To find the biaxial strain in the (0001) plane that gives Mg3Te2Se (P3m1) an in-plane stress of -0.685 GPa (within 0.070 GPa), I ran a series of LDA calculations in CP2K. Of all the settings one might want, only -1, -0.5, +0.5 and +1 % can actually be computed.

The first calculation is at -0.5 % and yields -0.326 GPa.

So far the result is too high, and because more stretching needs more tensile stress, the search moves to -1 %. That run gives -0.718 GPa. This result is close enough to -0.685 GPa, and the search ends after two runs.